Calculations with PBE in CP2K are used to find the strain along [010] under uniaxial stress that brings the minimum direct gap of SiO2 (C222_1) to 6.114 eV, within 0.005 eV. Calculations can be done at -1.5, 0, +1.5 and +3 % and at no other setting.

At -1.5 %, the first run gives 6.208 eV. A value that is too high at the outermost setting leaves a single direction open. The search therefore continues with +1.5 % and obtains 6.163 eV. The last step went the right way but not far enough, so the next run is at +3 %, further on. It gives 6.116 eV. This is within the tolerance, and the search ends.